For MgTe (wurtzite), the thickness of a film with (10-10) faces is sought at which the minimum direct gap equals 3.288 eV, within 0.008 eV. Calculations with HSE06@PBE, carried out in GPAW 26.7.0, provide the answer. Structural relaxation preceded these calculations and was carried out with PBEsol. The available settings are restricted to 4, 7.9, 11.9 and 15.8 Å, and no intermediate values can be computed.

A first calculation at 7.9 Å yields 3.308 eV. As the result is too high and its dependence on the setting is not yet known, a second run is carried out at 15.8 Å. The value obtained is 3.267 eV.

Since the results at 7.9 Å and 15.8 Å lie on either side of the target, a setting between them, 11.9 Å, is chosen next. The value obtained is 3.289 eV. The result is thus close enough to the target, and the search is complete after three runs.

A complete list of the runs, arranged in the order in which they were made, is given below.

| thickness (Å) | minimum direct gap (eV) |
|---|---|
| 7.9 | 3.308 |
| 15.8 | 3.267 |
| 11.9 | 3.289 |